This entry seeks, among 10 crystals of space group P4/nmm, one with a maximum zone-centre phonon frequency without LO shift of 1288 cm⁻¹, within 10 cm⁻¹. The maximum zone-centre phonon frequency without LO shift is calculated for one candidate at a time with PET-OMAD-S in UPET 0.3.1. Below, the mean nearest-neighbour distance of each candidate is given as found in earlier calculations.

```
candidate  mean nearest-neighbour distance (Å)
CsLiSe                                   2.949
KLiSe                                    2.849
HfGeS                                    2.625
CaGeBN                                   1.854
TiV2N                                    2.112
WS3                                      2.211
TaAg                                     2.774
TaVSi                                    2.487
PdIrGe                                   2.413
RbLiSe                                   2.898
```

Within crystals of space group P4/nmm, earlier results link a larger mean nearest-neighbour distance to a lower maximum zone-centre phonon frequency without LO shift in most cases, which guides the choice of candidates.

PdIrGe comes first. Its maximum zone-centre phonon frequency without LO shift is 286 cm⁻¹. The value is below the target. A candidate with a smaller mean nearest-neighbour distance, CaGeBN at 1.854 Å, gives 1292 cm⁻¹. Here the crystal that was looked for is found, and no further candidates are needed.